This page tracks a search through 12 crystals of two elements for a density of 5.5 g/cm³ within 0.2 g/cm³, with each candidate calculated separately in SIESTA 5.4.2 at the AM05 level.

We already have the mean atomic mass for all candidates, and it is listed here.

```json
[
  {"candidate": "BN (zinc blende)", "mean atomic mass (u)": 12.4},
  {"candidate": "MoAs2 (I4/mmm)", "mean atomic mass (u)": 81.9},
  {"candidate": "LaF3 (ReO3 type)", "mean atomic mass (u)": 49.0},
  {"candidate": "YSb (rock salt)", "mean atomic mass (u)": 105.3},
  {"candidate": "SnTe (rock salt)", "mean atomic mass (u)": 123.2},
  {"candidate": "La2O3 (R-3)", "mean atomic mass (u)": 65.2},
  {"candidate": "LaBi3 (Cu3Au type)", "mean atomic mass (u)": 191.5},
  {"candidate": "In2O (Pn-3m)", "mean atomic mass (u)": 81.9},
  {"candidate": "SiSn (P-3m1)", "mean atomic mass (u)": 73.4},
  {"candidate": "NaIn2 (P6/mmm)", "mean atomic mass (u)": 84.2},
  {"candidate": "AlRh2 (I4/mmm)", "mean atomic mass (u)": 77.6},
  {"candidate": "Zr2S (P6_3/mmc)", "mean atomic mass (u)": 71.5}
]
```

Since earlier results for crystals of two elements show that those with a higher mean atomic mass mostly have a higher density, we let the mean atomic mass guide which candidate comes next.

Starting with LaF3, the density is 3.2 g/cm³.

Below target. A candidate with a higher mean atomic mass is taken: NaIn2, mean atomic mass = 84.2 u, giving 5.4 g/cm³.

That matches the target of 5.5 g/cm³ closely enough, and this crystal is the one the search was after.